The question was which of 8 crystals of four elements has a formation energy of -0.81 eV/atom, within 0.03 eV/atom. We calculated the formation energy for one candidate at a time with PBEsol in SIESTA. Each candidate's mean atomic mass was available before the search:

<table>
<tr><th>candidate</th><th>mean atomic mass (u)</th></tr>
<tr><td>Li2CdSiSe4 (I-4)</td><td>58.8</td></tr>
<tr><td>CdSnTeSe (Pmm2)</td><td>109.4</td></tr>
<tr><td>MgGeSeS (R3m)</td><td>52.0</td></tr>
<tr><td>Si3Ge4Sn8Pb (P3m1)</td><td>95.7</td></tr>
<tr><td>Ga2InSbAs2 (Imm2)</td><td>87.6</td></tr>
<tr><td>CsRbSn2Cl6 (P4/mmm)</td><td>66.8</td></tr>
<tr><td>Ti2TaNbSe8 (C2/m)</td><td>83.4</td></tr>
<tr><td>SnPb4TeS4 (Cm)</td><td>120.3</td></tr>
</table>

Earlier results for crystals of four elements showed that those with a higher mean atomic mass mostly have a higher formation energy. This guided the choice of candidates.

The first candidate was Si3Ge4Sn8Pb, and its formation energy came out as 0.17 eV/atom.

Since the result was too high, we chose Li2CdSiSe4, with a lower mean atomic mass (58.8 u). Its result was -0.82 eV/atom.

That matched the target of -0.81 eV/atom, and no further crystals were checked.